This example shows how to search for the biaxial strain in its plane that brings the mean nearest-neighbour distance of C (single layer) to 1.443 Å, within 0.002 Å. Each run is a PET-OMat-S calculation in UPET 0.3.1. Each calculation has to use one of the settings listed here: -1.6, -0.8, 0, +0.8 and +1.6 %.

Starting at 0 %, we obtain 1.425 Å. With the value currently too low, we can use the fact that stretching a crystal usually moves its atoms apart. This points us to +0.8 %, which gives 1.436 Å. Fitting a straight line to the last two runs puts the target at about +1.31 %. Running at the nearest available setting, +1.6 %, we obtain 1.448 Å. Neither +0.8 % nor +1.6 % gives a result within the tolerance, even though the target of 1.443 Å lies between them and they are adjacent settings. The closest result is 1.448 Å, from +1.6 %. If we join the two results with a straight line, the target is reached at about +1.27 %.